Which of 14 films with (010) faces that contain nitrogen has an ionisation energy of 5.1 eV, within 0.1 eV? To answer this, PBE calculations in VASP were run for one candidate at a time.

Values of mean nearest-neighbour distance for all candidates were available from earlier calculations and are tabulated below.

| candidate | crystal structure | film | mean nearest-neighbour distance (Å) |
|---|---|---|---|
| ScAlGaN3(010) | Imm2 | 8.8 Å | 2.0869 |
| YScN2(010) | C2/m | 6.7 Å | 2.1312 |
| Sc5InN6(010) | Cmmm | 20.5 Å | 2.2265 |
| AlBN2(010) | Cm | 5.4 Å | 1.5662 |
| MgGeN2(010) | Pna2_1 | 16.6 Å | 1.9074 |
| ZrSiN2O(010) | Cc | 5.7 Å | 1.7146 |
| Sc3In2N5(010) | Immm | 4.6 Å | 2.1972 |
| AlGa2As2N(010) | Imm2 | 3.8 Å | 2.1561 |
| Ti2N2O(010) | Cmc2_1 | 9.1 Å | 1.8251 |
| La2YSc3In3N9(010) | – | 7 Å, La at the surface | 2.2989 |
| In3AsPN(010) | Cm | 4.0 Å | 2.2551 |
| YScInN3(010) | Imm2 | 9.5 Å | 2.2791 |
| Ga2InN3(010) | Cm | 5.0 Å | 1.9374 |
| ScGaN2(010) | Pmmn | 6.7 Å | 2.1572 |

Earlier results for films with (010) faces that contain nitrogen showed that those with a larger mean nearest-neighbour distance mostly had a lower ionisation energy. This trend guided the choice of candidates.

First, MgGeN2(010) was calculated. Its ionisation energy came out as 5.5 eV. The result lay above the target. The next candidate, ScAlGaN3(010), had a larger mean nearest-neighbour distance (2.0869 Å) and gave 4.5 eV. Linear estimate of the mean nearest-neighbour distance at the target: about 1.9792 Å. Nearest remaining candidate: Ga2InN3(010) (1.9374 Å). Result: 5.1 eV. The match was found here, after three runs.